Progress report: searching crystals of space group Ima2 that contain oxygen for a given volume per atom

The question is which of 13 crystals of space group Ima2 that contain oxygen has a volume per atom of 12.5 Å³, within 0.1 Å³. I answer it by calculating the candidates one after another with PBE+U in VASP.

Here is the mean atomic mass of every candidate, known in advance.

```
candidate  mean atomic mass (u)
RbVWO6                     46.2
Ca2AlCoO5                  27.3
Zr2Mn2O7                   36.8
Sr2AlNiO5                  37.9
Sr2AlFeO5                  37.6
Sr2AlCoO5                  37.9
Ca2CrGaO5                  31.3
Eu2GaInO5                  63.2
NbVMn2O7                   33.2
Sr2ScFeO5                  39.6
Ta2CdCoO7                  58.7
Mg2AlCoO5                  23.8
Ba2Co2O5                   52.5
```

I used a trend from earlier results for crystals of space group Ima2 that contain oxygen. Those with a higher mean atomic mass mostly also have a larger volume per atom.

The first candidate is Ba2Co2O5, with a volume per atom of 15.3 Å³. Since the result is too high, I moved to Ca2CrGaO5, whose mean atomic mass is lower at 31.3 u. The result is 12.5 Å³. That result, 12.5 Å³ for Ca2CrGaO5, is close enough to 12.5 Å³, and the search ends here after two runs.